Goal: find which of 12 crystals that contain sulfur has a mean nearest-neighbour distance of 2.41 Å, within 0.02 Å. The mean nearest-neighbour distance is calculated for one candidate at a time with LDA in VASP. The mean atomic mass is already known for every candidate and is listed below.

\begin{tabular}{lr}
\hline
candidate & mean atomic mass (u) \\
\hline
Ag2Bi2Se3S (Imm2) & 112.83 \\
Ge2Sn2Se3S (R-3m) & 81.46 \\
HfS2 (CdI2 type) & 80.87 \\
Zr2TiSe3S3 (P3m1) & 62.60 \\
Zn2TeS (P3m1) & 72.60 \\
SiS2 (P4\_2/nmc) & 30.74 \\
CaMg2S3 (P-3m1) & 30.81 \\
SnPb5Se3S3 (Cm) & 123.98 \\
La2SO2 (P-3m1) & 68.38 \\
GeSnS2 (Cm) & 63.86 \\
Si2SeS3 (P-3m1) & 38.55 \\
Mg3ZnCd4S8 (Pm) & 52.78 \\
\hline
\end{tabular}

Guide for the choice: in earlier results for crystals that contain sulfur, mean atomic mass and mean nearest-neighbour distance mostly rise together, a higher mean atomic mass with a larger mean nearest-neighbour distance.

The search begins with Zr2TiSe3S3, whose mean nearest-neighbour distance is 2.53 Å. The value lies above the target. A lower mean atomic mass is called for, and Mg3ZnCd4S8, at 52.78 u, gives 2.41 Å. Close enough to 2.41 Å, so this crystal is the one looked for.